The goal is to find the share of S replaced by Se that gives GaAg2BS4 (I-4) a density of 5.306 g/cm³, within 0.050 g/cm³. Calculations with HSE06 in the unnamed plane-wave code are used for this. The calculations can only be done at 0, 25, 50, 75 and 100 %.

The search begins at 100 %. Here the result is 5.758 g/cm³.

A value above the target at the end of the range leaves only one direction open. The run with 75 % comes next and gives 5.529 g/cm³.

I drew a straight line through the last two results. It meets the target at about 51 %. The nearest setting is 50 %, which gives 5.271 g/cm³.

The result of 5.271 g/cm³ is within the tolerance. So the target is reached at 50 %. The search needed three runs.